This report covers a search among 10 crystals of space group P-3m1 for a minimum direct gap of 0.476 eV within 0.070 eV. Each candidate is calculated separately with LDA in SIESTA.

For each candidate, the formation energy from earlier calculations is as follows.

| candidate | formation energy (eV/atom) |
|---|---|
| ScInN2 | -1.395 |
| YIn5N6 | -0.551 |
| Sc2Ge2S5 | -1.329 |
| BaMg2P2 | -1.010 |
| ScGaN2 | -1.559 |
| SrZn2As2 | -0.653 |
| ScAlN2 | -2.162 |
| Zr2HfO6 | -4.031 |
| In2SeS | -0.567 |
| Ba3SeS2 | -2.345 |

Among crystals of space group P-3m1, a higher formation energy has mostly gone with a smaller minimum direct gap in earlier results, and the search uses this to choose the next candidate.

Starting with ScInN2, the calculated minimum direct gap is 1.055 eV.

The value exceeds the target. Next is In2SeS, which has a higher formation energy (-0.567 eV/atom). Result: 0.459 eV.

This is the crystal that was looked for, and the search ends.